For ZrSi (Pnma), the thickness of a film with (100) faces is varied until the density of states near the Fermi level reaches 0.93 states/eV per atom, within 0.02 states/eV per atom. Each value comes from PBEsol in GPAW. Runs are restricted to 3.5, 6.9, 10.4 and 13.9 Å, and no other settings can be requested.

At 10.4 Å, the calculation gives 0.54 states/eV per atom. That is too low, and one run does not show which way to go, so a second run is made at 3.5 Å. It gives 0.92 states/eV per atom. That meets the target of 0.93 states/eV per atom: at 3.5 Å, the result is 0.92 states/eV per atom, after two runs.